## Change in volume per atom of ZrAl2PbO6 (P4/mmm) as a function of pressure

Calculations with PBE in VASP 6.6.1 are used to find a suitable pressure for ZrAl2PbO6 (P4/mmm). The target is a change in volume per atom of −5.41 %. The tolerance is 0.20 %. Only the settings 4, 8, 12 and 16 GPa are available for runs.

The search starts at 4 GPa. The result is −1.97 %. The first run used the setting at one end of the range, and its value is too high. Only settings on one side of it remain. The next run uses 12 GPa. It gives −5.37 %. This meets the tolerance. The workflow ends the search.